Calculations with PBEsol in VASP 6.6.1, done for one candidate at a time, are used to find which of 13 films with (110) faces has an ionisation energy of 4.79 eV, within 0.20 eV.

From earlier calculations, the band gap of every candidate is already known, as listed below.

```
candidate     crystal structure    film  band gap (eV)
K2SiF6(110)               Fm-3m   5.7 Å            6.9
ZnO(110)            zinc blende   8.1 Å            1.2
Rb2IBr(110)              P4/mmm  10.6 Å            4.0
TlCuSe2(110)              I-42d   8.3 Å            0.2
SiS2(110)                 I-42d  11.4 Å            2.4
Mg3BN3(110)              P4/mmm  10.9 Å            0.4
Rb2NiF6(110)              Fm-3m  11.9 Å            1.4
Sc4GaN5(110)               C2/m   8.9 Å            0.8
ZnTe(110)           zinc blende   4.3 Å            2.3
ZnSiAs2(110)              I-42d   7.9 Å            0.5
CdSnP2(110)               I-42d   8.3 Å            0.9
Mg4ZnO5(110)             I4/mmm   8.5 Å            2.6
AgInTe2(110)              I-42d   6.8 Å            0.8
```

Since earlier results for films with (110) faces show a higher ionisation energy mostly where the band gap is larger, the candidates are chosen with this in mind. The first candidate is K2SiF6(110), with an ionisation energy of 8.28 eV. The next candidate, ZnTe(110), has a smaller band gap (2.3 eV), as the last result was too high. It gives 5.35 eV. From a linear estimate through the last two results, the target lies near a band gap of 1.4 eV. The closest remaining candidate is Rb2NiF6(110), at 1.4 eV, which gives 7.71 eV. The result for Rb2NiF6(110) moved away from the target, against the rule of thumb, so the band gap is not all that counts. The search continues. With the value above the target, TlCuSe2(110) is tried next for its smaller band gap of 0.2 eV. The result is 4.94 eV. This is the crystal that was looked for, and the search ends here.